**Screening crystals of three elements for a target effective electron mass**

The aim is to find, among 8 crystals of three elements, a crystal whose effective electron mass is within 0.020 mₑ of 1.086 mₑ. Each candidate is calculated in turn with rSCAN in VASP 6.6.1. Structural relaxation was carried out beforehand with r2SCAN+D3(BJ). Previously calculated band gaps of the candidates are given in the table below.

```
candidate	structure	band gap (eV)
Sb4Se3S3	P2_1/m	1.0
Sb6Te7Se2	C2/m	0.3
Hf2TiS6	C2/m	0.7
MgSn5O6	Pm	0.8
NbCl3O	P4_2/mnm	2.7
Hf3Se5S	R3	0.9
Bi6Te7Se2	C2/m	0.7
Hf2SnS6	C2/m	1.0
```

Since earlier results for crystals of three elements show that a larger band gap mostly goes with a larger effective electron mass, the choice follows this trend.

1. Hf2SnS6 comes first and gives 0.600 mₑ.
2. This is too low, so a crystal with a larger band gap follows: NbCl3O (2.7 eV), which gives 1.079 mₑ.

This is the crystal sought, and the search ends.